Controlling the change in volume per atom of KEuHfWO6 (F-43m) with the pressure: a worked exercise

Exercise: find the pressure for which the change in volume per atom of KEuHfWO6 (F-43m) equals -2.0 % to within 0.1 %. We use PBEsol, as implemented in the unnamed code. Runs are possible only at the settings 1.5, 3, 4.5 and 6 GPa.

The first run is at 4.5 GPa. It gives -2.2 %.

This is too low. One run alone does not tell us which way to go, so we try 3 GPa. It gives -1.5 %. The settings 3 GPa and 4.5 GPa are neighbours. The target -2.0 % lies between their results. Neither result is within the tolerance, however. The closer of the two is 4.5 GPa, with -2.2 %. A straight line between the two results reaches the target at about 4.1 GPa.